So we have 8 crystals of space group P1 that contain phosphorus to pick from. Target band gap: 1.723 eV, tolerance 0.040 eV. Calculations are HSEsol in VASP, one crystal at a time. Structures first, then these numbers. The structures were relaxed with PBEsol.

The table lists the mean atomic mass for each candidate. We have those numbers already.

| candidate | mean atomic mass (u) |
|---|---|
| Zn6As2PBr3 | 67.7 |
| Al3Ga2InAs4P2 | 58.1 |
| Al12BiSb2As3P6 | 49.5 |
| Al6Ga4In2As3P9 | 48.9 |
| Cd2GeSnP4 | 67.5 |
| Cd4AsPCl2 | 78.3 |
| Al3Ga2InAs3P3 | 54.4 |
| LiZnPTeSe3 | 66.8 |

In crystals of space group P1 that contain phosphorus, earlier results link the two the other way round. A higher mean atomic mass mostly means a smaller band gap. We let that steer the choice. Start with Zn6As2PBr3. It comes out at 1.065 eV. Below target. Next is Al3Ga2InAs4P2, whose mean atomic mass is lower, at 58.1 u. We get 1.747 eV. That is within the tolerance of the target. So we have found it, after two runs.